## The ionisation energy of films with (11-20) faces and the search for a wanted value

Among 9 films with (11-20) faces, the task is to identify a crystal whose ionisation energy equals 6.026 eV within 0.040 eV. Each candidate in turn is calculated with PBEsol+D3(BJ) in GPAW. The geometries were taken from an earlier relaxation with PBE.

Earlier calculations give the band gap for each candidate, as shown in the following table.

\begin{tabular}{lrrr}
\hline
candidate & crystal structure & film & band gap (eV) \\
\hline
Cd2SeS(11-20) & P3m1 & 8.6 Å & 1.612 \\
AlP(11-20) & wurtzite & 3.9 Å & 2.171 \\
InAuTeSe(11-20) & R3m & 9.1 Å & 0.681 \\
Zn2SeS(11-20) & P3m1 & 9.9 Å & 2.050 \\
ZnCdTe2(11-20) & R3m & 9.0 Å & 1.472 \\
GaP(11-20) & wurtzite & 9.7 Å & 1.588 \\
AlInAs2(11-20) & R3m & 8.4 Å & 1.203 \\
SiPbC2(11-20) & R3m & 6.8 Å & 0.188 \\
In2AsP(11-20) & R3m & 8.6 Å & 0.962 \\
\hline
\end{tabular}

For films with (11-20) faces, it is known from earlier results that the band gap and the ionisation energy mostly rise together: those with a larger band gap tend to have a higher ionisation energy. This served as a guide in choosing. The first calculation is made for Zn2SeS(11-20) and gives 5.955 eV. The value falls short of the target, and the search therefore moves to a larger band gap. For AlP(11-20), with a band gap of 2.171 eV, the result is 6.003 eV. With this result the search is complete: this crystal is the one that was looked for, and it took two runs to find it.